We look for the share of Ga replaced by Ti at which GaN (rock salt) has a density of 6.817 g/cm³, within 0.090 g/cm³, using PBEsol calculations in VASP. Calculations are available only at the following settings: 0, 25, 50, 75 and 100 %.

At 100 %, the result is 5.522 g/cm³. Starting at an extreme setting gave a value below the target. The remaining candidates therefore all lie on one side, and 75 % is tried next. The result is 5.916 g/cm³.

Drawing a straight line through the last two results puts the target near 18 %. At the nearest setting, 25 %, the result is 6.761 g/cm³. The search is complete, since the result now meets the target of 6.817 g/cm³ within the tolerance. It used three runs.